Target for this search: an elastic constant C13 of 212 GPa, within 6 GPa, among 8 crystals of space group R3m that contain nitrogen. The candidates are calculated one by one with PET-OMat-S in UPET.

The formation energy of each candidate is known from earlier calculations and is listed below.

```
candidate   formation energy (eV/atom)
Ga3In4N7                        -0.129
MgGeN2                          -0.425
Zr2Nb3C2N3                      -1.121
Y2Sc2GaN5                       -1.440
GaBN2                           -0.476
ZrTi3MoN5                       -1.445
ZrTiNb2N4                       -1.348
ScAl2In2N5                      -0.788
```

Earlier results for crystals of space group R3m that contain nitrogen show that those with a higher formation energy mostly have a lower elastic constant C13. This trend guides the choice of candidates here.

The search began with MgGeN2. Its elastic constant C13 came out as 49 GPa. Too low. Following the rule of thumb, ZrTi3MoN5 was chosen next for its lower formation energy of -1.445 eV/atom, and it gave 215 GPa. This identifies the crystal in question, and no further candidates were examined.